We want to find the strain along [100] under uniaxial stress at which PdPtSn8 (C222) has a mean nearest-neighbour distance of 2.8583 Å, within 0.0010 Å. The runs are done with PBE in CP2K 2026.2. Keep in mind that calculations are available only at -1.5, 0, +1.5 and +3 %, so the answer has to be one of these settings.

A first run at 0 % gives 2.8503 Å.
So far the result is too low. Recall that stretching a crystal usually moves its atoms apart. Following that, we try +1.5 % next and obtain 2.8585 Å.
This meets the target of 2.8583 Å within the tolerance, so no further runs are needed.